The objective is to find, among 16 crystals of space group I-4m2, a crystal whose band gap is 1.04 eV within 0.06 eV. Each candidate is calculated separately with LDA in CP2K. For each candidate, the mean nearest-neighbour distance is already known from previous calculations and is listed below.

```
candidate,mean nearest-neighbour distance (Å)
Ga2GeTe4,2.7753
Hg3Pb2S5,2.6035
Sc2GeTe4,2.8589
ScVSi2O8,1.6766
In7SbAs6,2.6361
Cd5Se2S3,2.5453
GaGeSbS4,2.4493
Sc2InN3,2.0868
GaIn2Bi2P,2.6441
ScGeSe2I,2.6460
Al2InAs3,2.4713
InGeSbS4,2.5559
AlGa2SbP2,2.4089
Al2GaSb2P,2.5083
Al2GaP3,2.3464
Ga3AsN2,2.0559
```

Within crystals of space group I-4m2, earlier results show a smaller band gap for most of those with a larger mean nearest-neighbour distance. This serves as a guide in choosing among the candidates.

Starting with Ga3AsN2, the calculation yields a band gap of 0.00 eV. Since the result falls short of the target, the next candidate should have a smaller mean nearest-neighbour distance. This is ScVSi2O8 (1.6766 Å), which gives 1.09 eV. This crystal matches the target of 1.04 eV within the tolerance. The search ends after two runs.